Among 11 crystals of space group C2/m, the aim is a net spin moment per atom of 0.75 μB within 0.05 μB. Candidates are calculated one after another with LDA in FLEUR. With PBEsol, the crystal structures had been relaxed prior to the calculations reported here.

Listed below is the density of states near the Fermi level for each candidate, as found in earlier calculations.

```
candidate  DOS within 0.2 eV of the Fermi level (states/eV per atom)
ZrVCo4Si4                                                      0.615
FeCo2Ni3                                                       1.149
Fe3Ni2Pd                                                       0.974
MnCoGe2                                                        0.734
AlRuBi2O6                                                      0.421
Co2NiPt3                                                       1.136
CoNi5                                                          1.340
CoPd5                                                          1.393
CoNi6                                                          1.369
CoCuAu2                                                        1.089
CoCu5                                                          0.887
```

Earlier results for crystals of space group C2/m show that those with a higher density of states near the Fermi level mostly also have a larger net spin moment per atom. This guides the choice of candidates.

The search begins with CoCuAu2, which gives 0.41 μB.

Too low. Moving to a higher density of states near the Fermi level, the next choice is CoNi5 (1.340 states/eV per atom), which yields 0.77 μB.

The target of 0.75 μB is met within the tolerance by this crystal, and no further candidates are needed.